## Searching crystals of three elements for a chosen formation energy

Candidates are calculated one after another until one has a formation energy of -1.02 eV/atom, within 0.10 eV/atom. The pool holds 12 crystals of three elements. The method is PBE in the unnamed plane-wave code.

The candidates and their known mean atomic masses are listed below.

| candidate | structure | mean atomic mass (u) |
|---|---|---|
| NbWO4 | Cmmm | 56.79 |
| Si3Ge5Sn2 | R3m | 68.48 |
| CdHg5S6 | P31m | 108.98 |
| Hf4Ta2In5 | C2/c | 150.00 |
| Hf3NbC4 | R-3m | 84.55 |
| TaNbN | P4/nmm | 95.95 |
| LaGaO3 | I4/mcm | 51.33 |
| Ge3TeS2 | P-3m1 | 68.27 |
| Sc2VN3 | P-3m1 | 30.48 |
| ZrTiO4 | P4/mmm | 33.85 |
| ZrHfSi2 | Pmc2_1 | 81.47 |
| Zn5Te2S3 | R3m | 67.83 |

For crystals of three elements, the mean atomic mass and the formation energy tend to rise together. A higher mean atomic mass usually means a higher formation energy. The search uses this pattern.

For Zn5Te2S3, the first candidate, the formation energy is -0.60 eV/atom. This is above the target. The next candidate should have a lower mean atomic mass. The choice is LaGaO3 (51.33 u), which gives -2.64 eV/atom. This is below the target. The next candidate should have a higher mean atomic mass. The choice is NbWO4 (56.79 u), which gives -2.16 eV/atom. The search ends without a match. The results so far and the rule that guided the search place the wanted mean atomic mass between 56.79 u and 67.83 u. No untried candidate has a mean atomic mass in that range. The closest result was that of Zn5Te2S3, at -0.60 eV/atom.